We want to find the share of Ti replaced by Ge at which TiO2 (P6_222) has a formation energy of -3.17 eV/atom, give or take 0.07 eV/atom. The runs use LDA in CP2K 2026.2. Keep in mind that calculations can be run only at 0, 33.3, 66.7 and 100 %, so the answer has to be one of these settings.

We start at 33.3 % and obtain -2.73 eV/atom.

This is too high, and one run does not tell us which way to go, so a second run is made at 66.7 %. It gives -2.28 eV/atom.

From the last two runs, a linear estimate gives about 1 %. At 0 %, the nearest available setting, the result is -3.17 eV/atom.

This is within the tolerance, so the search ends here.